Calculations with SevenNet-l3i5 in SevenNet 0.13.0 were run one candidate at a time to find which of 9 crystals with the fluorite structure had an elastic constant C11 of 454.3 GPa, within 10.0 GPa. For each candidate, the mean nearest-neighbour distance was available from previous calculations. These values are listed here.

| candidate | mean nearest-neighbour distance (Å) |
|---|---|
| NiW2 | 2.4992 |
| TiO2 | 2.0951 |
| NiSi2 | 2.3535 |
| HfO2 | 2.1979 |
| NiCu2 | 2.3748 |
| CoMo2 | 2.4886 |
| PtW2 | 2.6296 |
| ZrO2 | 2.2296 |
| SnO2 | 2.2270 |

Previous results for crystals with the fluorite structure pointed to a lower elastic constant C11 in those with a larger mean nearest-neighbour distance, and this served as the guide for the search. The calculation for the first candidate, NiCu2, gave 129.8 GPa. Since the value was too low, the next candidate had a smaller mean nearest-neighbour distance. This was TiO2, with a mean nearest-neighbour distance of 2.0951 Å, and it gave 541.0 GPa. A linear estimate from the last two results placed the target near a mean nearest-neighbour distance of 2.1541 Å. The closest remaining candidate was HfO2 (2.1979 Å), which gave 542.7 GPa. With HfO2, the result moved away from the target although the rule of thumb suggested otherwise, so the mean nearest-neighbour distance was not the only factor at work. The search continued. With the result too high, we chose ZrO2, whose mean nearest-neighbour distance of 2.2296 Å was larger. Its calculation gave 459.4 GPa. This was the crystal in question, found after four runs.